The task is to determine the pressure that brings the volume per atom of WSiO5 (I4mm) to 14.63 Å³ ± 0.03 Å³, by calculations with PET-OMAD-S in UPET. Only the settings 0, 1.5, 3 and 6 GPa can be computed.

Starting at 0 GPa, the calculation returns 14.79 Å³.

The value so far is too high. Since pressure lowers the volume per atom, the next setting is 1.5 GPa. It gives 14.64 Å³.

This is within the tolerance, and the search ends.